**Matching a desired formation energy within a set of crystals of space group P3m1 that contain nitrogen**

Which of 13 crystals of space group P3m1 that contain nitrogen has a formation energy of -0.46 eV/atom, within 0.03 eV/atom? To find out, we calculate the formation energy of one candidate after another with PBE in Quantum ESPRESSO 7.5. The table below gives the volume per atom of the candidates, as obtained in earlier calculations.

| candidate | volume per atom (Å³) |
|---|---|
| Nb2CN | 13.70 |
| TaMoN | 13.01 |
| AlGa2P2N | 17.32 |
| Ga3In3B2N8 | 11.85 |
| MgTiAlInN4 | 12.34 |
| HfTiCN | 11.12 |
| ZrHfMo4N6 | 10.74 |
| ScAlInN3 | 10.99 |
| TiV4CN4 | 8.99 |
| Ti2V3MoN6 | 9.24 |
| Ti2Mo2CN3 | 10.09 |
| ScAlGaN3 | 9.92 |
| HfTiNbN3 | 10.73 |

The choice of candidates is guided by earlier results for crystals of space group P3m1 that contain nitrogen, in which a larger volume per atom mostly came with a higher formation energy.

Starting with ScAlGaN3, we obtain a formation energy of -0.97 eV/atom.

That is below the target, so we choose MgTiAlInN4, whose volume per atom of 12.34 Å³ is larger. It gives -0.70 eV/atom.

Following a straight line through the last two results, the target should lie near a volume per atom of 14.49 Å³. The closest remaining candidate, Nb2CN at 13.70 Å³, gives -0.38 eV/atom.

A straight line through the last two results places the target at a volume per atom of about 13.36 Å³. The closest remaining candidate is TaMoN (13.01 Å³), which gives -0.46 eV/atom.

This is the crystal that was looked for, so the search ends here.